## Locating the biaxial strain in the (0001) plane that gives GaN (wurtzite) a chosen strain normal to the plane

This brief seeks the biaxial strain in the (0001) plane that brings the strain normal to the plane of GaN (wurtzite) to -0.5 % within 0.1 %, using PBE in the unnamed code. Calculations are restricted to -2, -1, +1 and +2 %, with no values in between.

The first run, at +2 %, gives -0.9 %. So far the value is too low. It is known that a crystal that is stretched in a plane usually gets thinner across it. Accordingly, +1 % is tried next and gives -0.4 %. That is close enough to -0.5 %, and the search finishes here.